**Screening crystals of two elements by density**

The task was to find, among 10 crystals of two elements, one whose density was 5.11 g/cm³ within 0.10 g/cm³. Candidates were calculated one at a time with MS2 in GPAW.

The known mean atomic mass of all candidates is given below.

\begin{tabular}{lr}
\hline
candidate & mean atomic mass (u) \\
\hline
SnSe2 (CdI2 type) & 92.22 \\
MoTe2 (P6\_3/mmc) & 117.05 \\
ZnS (wurtzite) & 48.72 \\
SnO2 (rutile) & 50.24 \\
GaN (wurtzite) & 41.87 \\
TiSe2 (CdI2 type) & 68.60 \\
GaP (wurtzite) & 50.35 \\
MoSe2 (P6\_3/mmc) & 84.63 \\
SiC (wurtzite) & 20.05 \\
TaSe2 (CdI2 type) & 112.96 \\
\hline
\end{tabular}

Among crystals of two elements, earlier results had shown that the density was mostly higher where the mean atomic mass was higher. We used this to pick candidates.

1. The density of GaP, the first candidate, was 4.04 g/cm³.
2. The value fell short of the target, so we moved to a higher mean atomic mass and took TiSe2 (68.60 u), which gave 5.06 g/cm³.

This was the crystal the search had been looking for, found after two runs.